Which of 10 crystals with the rock-salt structure has a density of 11.2 g/cm³, within 0.4 g/cm³? We calculate the density one candidate at a time with HSE06 in the unnamed code. We start from the mean atomic mass of each candidate, already available and shown below.

```
candidate  mean atomic mass (u)
LuS                      103.52
GaBi                     139.35
LaS                       85.48
CrN                       33.00
ZnS                       48.72
TaN                       97.48
ScN                       29.48
HfN                       96.25
AuSn                     157.84
TaP                      105.96
```

Candidates are chosen using a trend seen in earlier results for crystals with the rock-salt structure. Those with a higher mean atomic mass mostly show a higher density.

1. The calculation for CrN, the first candidate, yields a density of 6.0 g/cm³.
2. The value is short of the target, so we pick LaS, whose mean atomic mass is higher at 85.48 u. The calculation gives 5.7 g/cm³.
3. Contrary to the rule of thumb, the result for LaS is further from the target. So the mean atomic mass does not fully determine the outcome. The search goes on. To raise the value, the next candidate has a higher mean atomic mass. This is GaBi at 139.35 u, giving 8.9 g/cm³.
4. This is too low, so the next candidate has a higher mean atomic mass: AuSn, with 157.84 u. It gives 11.3 g/cm³.

This crystal falls within the tolerance and is therefore the match. The search took four runs.